**Choosing the biaxial strain in the (001) plane for GeO2 (rutile) to reach a set strain normal to the plane**

The target is a strain normal to the plane of -0.518 % for GeO2 (rutile), to within 0.100 %. Runs with PBEsol in Quantum ESPRESSO 7.5 at different values of the biaxial strain in the (001) plane are used to locate it. The calculations are restricted to the following settings: -1.6, -0.8, +0.8 and +1.6 %.

We begin at -1.6 %, which yields 1.073 %.

With the value too high, the choice of the next setting follows from the fact that a crystal that is stretched in a plane usually gets thinner across it. Accordingly, +0.8 % is tried next, and it yields -0.486 %. This lies within the tolerance, which completes the search.